**Finding the biaxial strain in the (0001) plane at which YScO3 (P6_3/mmc) reaches a wanted volume per atom**

Using VASP 6.6.1 with LAK, we search for the biaxial strain in the (0001) plane at which the volume per atom of YScO3 (P6_3/mmc) equals 14.145 Å³, allowing 0.030 Å³. Runs can be performed at -1.5, 0, +1.5 and +3 %, but not at any intermediate setting.

Starting at 0 %, we obtain 13.912 Å³. The result so far is too low. Since stretching a crystal usually gives it more volume, we move to +3 %, which gives 14.342 Å³. Drawing a straight line through the latest two points puts the target near +1.6 %. At +1.5 %, the closest setting, the result is 14.137 Å³. The result falls within the tolerance, and no further runs are needed.

The table below lists all runs described above, in the order in which they were made.

| strain (%) | volume per atom (Å³) |
|---|---|
| 0 | 13.912 |
| 3 | 14.342 |
| 1.5 | 14.137 |